Which of 13 crystals that contain mercury has an effective electron mass of 0.080 mₑ, within 0.010 mₑ? The effective electron mass is calculated with r2SCAN in VASP 6.6.1, one candidate at a time.

Earlier calculations give the band gap of each candidate, as listed below.

```
candidate    structure  band gap (eV)
Mg4Hg2SeS5        P3m1            0.7
HgPb3Se4          R-3m            0.5
TiHg4GeSe8          C2            1.0
Cd2HgSeS2         Imm2            0.7
Cd5Hg2Te6Se       Imm2            0.5
CdHg5Se6            P1            1.1
Be3HgO4          I-42m            2.0
GaAgHg2SeS3         Cm            0.4
Cd3HgS4             Cm            1.1
ZnCd2HgS4           Cm            1.2
CdHgS2             R3m            0.5
Zn3HgSe2S2        Pmm2            1.1
Mg5Hg3SeS7        P3m1            0.9
```

Within crystals that contain mercury, band gap and effective electron mass mostly rise together in earlier results, with a larger band gap giving a larger effective electron mass. This guides which candidate comes next.

Cd5Hg2Te6Se comes first. Its effective electron mass is 0.054 mₑ.

Since the value is too low, Cd2HgSeS2 follows, with its larger band gap of 0.7 eV. The result is 0.081 mₑ.

It is therefore the crystal that was sought, and no further candidates need checking.